## Finding a suitable band gap among crystals that contain aluminium

This page records a search among 9 crystals that contain aluminium for a band gap of 0.642 eV (tolerance 0.100 eV). Each candidate was calculated individually with r2SCAN as implemented in VASP 6.6.1. The table below gives, for each candidate, the formation energy obtained in earlier calculations.

| candidate | formation energy (eV/atom) |
|---|---|
| AlBiO3 (I4/mcm) | −2.28 |
| Al5GaN6 (P-6m2) | −1.37 |
| Al2GaIn4B3Sb10 (C2) | 0.07 |
| ScAl2B5P8 (Cm) | −0.27 |
| LaTiAlPbO6 (P4_2/mmc) | −3.09 |
| Ca2AlBiO6 (Fm-3m) | −2.42 |
| Al2B4PN5 (P3m1) | −0.85 |
| Al4CuPt (I422) | −0.46 |
| AlIn4Sb5 (I-4m2) | −0.23 |

Within crystals that contain aluminium, the formation energy and the band gap have mostly moved in opposite directions in earlier results, those with a higher formation energy having a smaller band gap. The next candidate is chosen accordingly.

A first calculation on Al2GaIn4B3Sb10 yields 0.264 eV.

The next candidate is ScAl2B5P8, selected for its lower formation energy of −0.27 eV/atom, since the previous value was too low. Its result is 0.617 eV.

The result falls within the tolerance, so this crystal is the one that was looked for, and the search ends after two runs.